Finding among crystals that contain vanadium a crystal with a target formation energy

Out of 13 crystals that contain vanadium, the aim was to find one with a formation energy of −1.3467 eV/atom, allowing 0.0500 eV/atom. Candidates were calculated one after another with PBEsol in Quantum ESPRESSO.

The table below lists the mean nearest-neighbour distance of each candidate, taken from earlier calculations.

| candidate | mean nearest-neighbour distance (Å) |
|---|---|
| Ti2VC3 (Immm) | 2.1025 |
| VMnAl2B2 (Amm2) | 2.0426 |
| VW2CN2 (Cm) | 2.1164 |
| NbVN2 (P-6m2) | 2.1087 |
| VMo (Cmmm) | 2.5960 |
| Li8VO6 (R-3) | 1.9082 |
| Ta2VN3 (P3) | 2.0172 |
| VMn3Ag2O8 (R-3m) | 1.9793 |
| V4Ge3SnH4 (P-6m2) | 2.0688 |
| TiV3W8 (P-4m2) | 2.7316 |
| Zr2VN (P6_3/mmc) | 2.4174 |
| V2PSe (P-6m2) | 2.3994 |
| TaV2 (cubic Laves) | 2.6348 |

Among crystals that contain vanadium, earlier results showed that the formation energy was mostly higher where the mean nearest-neighbour distance was larger. The search followed this trend.

The first candidate was TaV2, whose formation energy came out as −0.1098 eV/atom. The last value exceeded the target, so NbVN2, with its smaller mean nearest-neighbour distance of 2.1087 Å, was calculated next, giving −1.3294 eV/atom. The result was within the tolerance of the target, which identified this crystal as the one sought.